We look for the biaxial strain in the (010) plane that brings the mean nearest-neighbour distance of GaInTe2 (I222) to 2.923 Å, to within 0.001 Å, calculating with MACE-MPA-0 in MACE. The settings available for the runs were -2, -1, 0, +1 and +2 %, and no others.

Starting with 0 %, we get 2.913 Å. The value so far is too low. Since stretching a crystal usually moves its atoms apart, the next setting should lie on the side that corrects this, so we try +2 %, which gives 2.923 Å. With this result inside the tolerance, we can stop the search.